### Setting the electron affinity of GeSnSe4 (single layer) by biaxial strain in its plane

We need the biaxial strain in its plane that brings the electron affinity of GeSnSe4 (single layer) to 5.712 eV, within 0.009 eV. Runs are made with PBE in VASP. Results can be obtained only for 0, +0.8, +1.6 and +3.2 %.

Run 1 at +1.6 % gives 5.621 eV. Too low. The direction is not yet known. A probe at +3.2 % gives 5.714 eV. The target was 5.712 eV. This result is within the tolerance, so the search stops.